Here we search among 8 crystals of space group P2 that contain oxygen for an effective hole mass of 1.924 mₑ. A result within 0.040 mₑ counts as a match. We calculate the candidates one after another with PBEsol in SIESTA. The atomic positions and cell shapes come from an earlier relaxation with r2SCAN.

The table below lists the band gap of each candidate, known from earlier calculations.

```
candidate   band gap (eV)
SiGePbO6             1.62
ZrHfSiGeO8           4.05
YScTaNbO8            3.60
LuScTa2O8            4.02
SnSiO4               2.15
ScTa2AlO8            3.41
YScNb2O8             3.48
LaYNb2O8             3.30
```

Earlier results for crystals of space group P2 that contain oxygen show that those with a larger band gap mostly have a smaller effective hole mass. We can use this to guide our choice among the candidates.

The first candidate is ScTa2AlO8. Its effective hole mass comes out as 1.868 mₑ.

Too low, so next comes LaYNb2O8 with a smaller band gap of 3.30 eV, giving 1.911 mₑ.

Because this result is within the tolerance, this crystal is the one we were looking for.